**Target distance to the site's neighbours of PdPtIr2Si4 (Pm): search over share of Si replaced by In**

Sought: the share of Si replaced by In at which PdPtIr2Si4 (Pm) has a distance to the site's neighbours of 2.70 Å, within 0.01 Å. Calculated with PET-OMAD-S in UPET. Calculations can be run at 0, 6.25, 12.5 and 25 % only.

The first run, at 0 %, gives 2.55 Å. Because the first run, at the end of the range, already came out too low, the search moves to the remaining side and continues with 6.25 %: 2.70 Å. This is within the tolerance. The search is complete after two runs.